The question was which of 9 crystals of space group Amm2 had a Fermi velocity of 4.7 ×10⁵ m/s, within 0.1 ×10⁵ m/s. We calculated the Fermi velocity one candidate at a time, with PBEsol in SIESTA. Before these calculations, the structures were relaxed with r2SCAN. For each candidate, the mean atomic mass was known in advance. The table gives it.

| candidate | mean atomic mass (u) |
|---|---|
| VMoB2 | 42.13 |
| ZrNbCu2 | 77.81 |
| ZrNbAg2 | 99.97 |
| VWB2 | 64.10 |
| ZrNbZn2 | 78.72 |
| ZrNbAu2 | 144.52 |
| VCrB2 | 31.14 |
| TiVB2 | 30.11 |
| YNiC2 | 42.91 |

Among crystals of space group Amm2, a higher mean atomic mass had mostly gone with a lower Fermi velocity in earlier results. We used this to choose. The first candidate was ZrNbAu2. Its Fermi velocity came out as 2.8 ×10⁵ m/s. This was too low. We picked VWB2, with a lower mean atomic mass of 64.10 u. The result was 4.7 ×10⁵ m/s. That was within the tolerance, so this crystal was the one sought. No more crystals were tried.